Objective: find the pressure at which the mean nearest-neighbour distance of Co4AsC2Cl (P-6m2) reaches 2.0786 Å, within 0.0020 Å. Method: PET-OMat-S calculations in UPET 0.3.1. Calculations can be carried out for 0, 2, 4 and 8 GPa only, and at no other setting.

Run 1 at 0 GPa: 2.1115 Å. Status: too high. Because pressure usually brings the atoms closer together, the search moves to 2 GPa, which yields 2.1021 Å.

The last two runs, joined by a straight line, give an estimate of about 7.0 GPa. The next run is at 8 GPa, the nearest setting available, and gives 2.0790 Å. This satisfies the tolerance, so no further runs are needed. Total: three runs.